Matching a target effective hole mass within crystals of space group Cm that contain selenium

I look for an effective hole mass of 0.186 mₑ, within 0.020 mₑ, among 11 crystals of space group Cm that contain selenium. Each candidate is calculated separately with PBE+D3(BJ) in the unnamed code. The minimum direct gap of every candidate is already known from earlier calculations. I list them here.

```
candidate   minimum direct gap (eV)
W2Mo2SeS7                     1.482
ZrHf3Se3S5                    0.492
In2TeSe                       0.614
Mo4TeSe4S3                    1.078
WSeS                          1.390
TiSn3SeS7                     0.359
Ga6Se5S                       0.927
In3TeSeS                      0.393
W2MoSe2S4                     1.524
Al8Se7S                       1.269
In4TeSeS2                     0.485
```

For crystals of space group Cm that contain selenium, I know from earlier results that the effective hole mass is mostly larger when the minimum direct gap is larger. I pick candidates accordingly.

1. Starting with Al8Se7S: 0.440 mₑ.
2. That is above the target. Next is Ga6Se5S, with a smaller minimum direct gap of 0.927 eV. Result: 0.249 mₑ.
3. The result is above the target, so the next pick has a smaller minimum direct gap. That is In2TeSe, with 0.614 eV, and it gives 0.198 mₑ.

This is the crystal I was looking for.